This section records a search for the biaxial strain in the (0001) plane that brings the band gap of Bi4Te3S3 (R3m) to 0.405 eV, with a tolerance of 0.010 eV. All runs use r2SCAN+D3(BJ) in VASP. Calculations are available only at the following settings: -3, -1.5, 0, +1.5 and +3 %.

At +1.5 %, the first run yields 0.472 eV. That exceeds the target, but one point alone does not indicate which way to go. A second run at 0 % gives 0.550 eV. The last two runs, joined by a straight line, point to about +2.8 %. The nearest setting that can be used is +3 %, giving 0.399 eV. This is within the tolerance, and the search ends after three runs.